### HfGeO4 (I4_1/a): solving for the strain along [100] under uniaxial stress at a wanted mean nearest-neighbour distance

Question: at what strain along [100] under uniaxial stress does the mean nearest-neighbour distance of HfGeO4 (I4_1/a) reach 1.8585 Å, within 0.0006 Å? I answered this with PET-OMat-S calculations in UPET. There are no runs outside -1.2, 0, +1.2 and +2.4 %, so intermediate settings cannot be checked.

The initial calculation at 0 % gives 1.8516 Å.
Current result: too low. Stretching a crystal usually moves its atoms apart, so the correction points one way, and +1.2 % is the next run. It gives 1.8550 Å.
From a linear estimate the target lies at about +2.4 %, so next is +2.4 %, the closest available. It gives 1.8585 Å.
That is close enough to 1.8585 Å to be within the tolerance, so no further runs are needed.